At what strain along [010] under uniaxial stress does the band gap of Zn4SiGe3N8 (P1) come to 1.800 eV, to within 0.005 eV? I looked for it with PBE, run in the unnamed code. Any run would have to use one of -2.4, -1.2, 0, +1.2 and +2.4 %.

I started at 0 %. That gives 1.825 eV. That lies above the target. A second run at +1.2 % was needed to find the direction. It gives 1.800 eV. That is close enough to the target of 1.800 eV, and I stopped there.